Goal for SnO2 (rutile): find the strain along [001] under uniaxial stress at which its minimum direct gap reaches 0.90 eV, within 0.01 eV. We calculate this with PBE+D3(BJ) in Quantum ESPRESSO 7.5. The available settings are limited to -0.8, 0, +0.8 and +1.6 %, and the answer must be sought among these.

At 0 % the first run comes out at 0.84 eV. Too low so far. To see which direction helps, a second run at +0.8 %: 0.78 eV.

Drawing a straight line through the last two points puts the target near −0.80 %. So next is −0.8 %: 0.90 eV. That is within the tolerance, so the search stops here after three runs.